Which of 9 crystals that contain arsenic has a minimum direct gap of 3.237 eV, within 0.090 eV? The minimum direct gap is calculated for one candidate at a time, with WC in FLEUR. Relaxation of the structures was done earlier, with PBE.

The mean atomic mass is known for all candidates. It is listed below.

| candidate | mean atomic mass (u) |
|---|---|
| GaBSbAs (R3m) | 69 |
| Cs2AgAsCl6 (Fm-3m) | 66 |
| Al2GaAs3 (P3m1) | 58 |
| Mg3As2 (Pn-3m) | 45 |
| GaInAsP (I2_12_12_1) | 73 |
| AlGa2As3 (P3m1) | 65 |
| Ga3AsP2 (I-4m2) | 58 |
| BAs (zinc blende) | 43 |
| KAs4IO6 (P6/mmm) | 47 |

For crystals that contain arsenic, earlier results link the mean atomic mass and the minimum direct gap. A higher mean atomic mass mostly means a smaller minimum direct gap. The choice of candidates follows this rule.

For AlGa2As3, the first candidate, the calculated minimum direct gap is 0.404 eV. The result is below the target. The next choice is BAs, with a lower mean atomic mass of 43 u. It gives 3.230 eV. This matches the target of 3.237 eV. The search stops with this crystal.